Tuning the density of K2Se (antifluorite) through the share of Se replaced by S

Target: a density of 2.136 g/cm³ for K2Se (antifluorite), within 0.020 g/cm³. The share of Se replaced by S is varied in PBE runs with VASP. We can run at 0, 25, 50, 75 and 100 % only.

Starting at 50 % gives 2.015 g/cm³. Too low. One run gives no direction, so the second is at 75 %, giving 1.891 g/cm³. A straight line through the last two runs reaches the target at about 26 %. The nearest available setting, 25 %, gives 2.132 g/cm³. This is within tolerance of the target, so the search ends.